Calculations with PBEsol in VASP are used to find the pressure at which the elastic constant C11 of ZnTe (zinc blende) equals 78.38 GPa within 0.90 GPa. Runs are restricted to 0, 1.5, 3 and 4.5 GPa, and the search is confined to these settings.

At 0 GPa, the first calculation gives 71.63 GPa. The first run used the setting at one end of the range, and its result was too low. Only settings on one side remain, so the next run used 3 GPa, which gave 84.77 GPa. By a straight line through the last two runs, the target lies at about 1.5 GPa. Taking the nearest setting, 1.5 GPa, the result is 78.57 GPa. This is within the tolerance. The search is complete after three runs.

The table below lists every run described above, in the order in which they were made.

```
pressure (GPa),C11 (GPa)
0,71.63
3,84.77
1.5,78.57
```